# Crystals of three elements: locating a crystal by its volume per atom

Which of these 13 crystals of three elements reaches a volume per atom of 11.37 Å³, to within 0.02 Å³? Candidates were calculated one by one, MEAM in LAMMPS. Mean atomic mass is available for all candidates beforehand:

| candidate | mean atomic mass (u) |
|---|---|
| Fe4Co3Ni (P4/mmm) | 57.36 |
| MnCoNi2 (Pmmm) | 57.81 |
| Fe3Co3Ni2 (Pmmm) | 57.72 |
| Fe3Co2Ni (P4/mmm) | 57.35 |
| FeCoNi2 (Pmm2) | 58.04 |
| MnCoNi6 (P4/mmm) | 58.25 |
| FeCo2Ni2 (I4/mmm) | 58.22 |
| MnFe6Co (I4/mmm) | 56.12 |
| Fe2CoNi3 (C2) | 57.78 |
| TiAlN2 (R-3m) | 25.72 |
| Mn2Fe3Co3 (R-3m) | 56.78 |
| MnFe4Co2 (Fmm2) | 56.60 |
| Fe3Co4Ni (Amm2) | 57.74 |

For crystals of three elements, previous results show a trend: higher mean atomic mass, mostly smaller volume per atom. The choice of candidates follows it.

MnFe6Co first: 11.72 Å³. Too high. Moving to a higher mean atomic mass, I ran MnCoNi6 (mean atomic mass 58.25 u) and got 11.14 Å³. Fitting a line through the last two results gives a mean atomic mass of roughly 57.41 u. Of the remaining crystals, Fe4Co3Ni comes closest with 57.36 u, and gives 11.63 Å³. Too high, so next a crystal with a higher mean atomic mass: FeCo2Ni2 (58.22 u), which gives 11.22 Å³. Below target, so the next candidate has a lower mean atomic mass: Fe3Co4Ni at 57.74 u. It gives 11.36 Å³. This crystal meets the target within the tolerance. Total: five runs.